Determination of the biaxial strain in the (001) plane at which MgCdSn2O6 (Pmn2_1) attains a prescribed density

The biaxial strain in the (001) plane at which the density of MgCdSn2O6 (Pmn2_1) attains 6.777 g/cm³, to within 0.010 g/cm³, is to be determined. For this purpose, calculations are carried out with PBEsol using VASP. The settings open to calculation are restricted to -1.5, -0.75, 0, +0.75 and +1.5 %.

The first run, at 0 %, gives 6.717 g/cm³. Because the current result is too low and stretching a crystal usually lowers its density, the search proceeds to −1.5 %. The value found there is 6.831 g/cm³. A linear estimate from the last two runs places the target at about −0.79 %. The run is therefore made at −0.75 %, the nearest available setting, and yields 6.774 g/cm³. This value lies within the tolerance of the target, so the search is concluded after three runs.